**A search over the pressure for a given band gap of Al2GaBN4 (P-6m2)**

We wanted to find the pressure at which the band gap of Al2GaBN4 (P-6m2) came to 2.244 eV, within 0.010 eV, and answered this with r2SCAN+D4 calculations in VASP 6.6.1. Before these calculations, the crystal structures had been relaxed with PBE+D3(BJ). Only 0, 1, 2, 3 and 4 GPa were open to calculation, so the answer had to be chosen from among these values.

We began at 0 GPa and obtained 2.075 eV. With the first run at the end of the available range and its result too low, every remaining candidate lay on one side. We took 2 GPa next and obtained 2.216 eV. Since the last step had not gone far enough, we continued to 3 GPa, which gave 2.270 eV. Between 2 GPa and 3 GPa there were no further settings to try. The target, 2.244 eV, lay between their results, and both missed it by more than the tolerance. The closest result was 2.270 eV, from 3 GPa. A linear interpolation reached the target at about 2.5 GPa.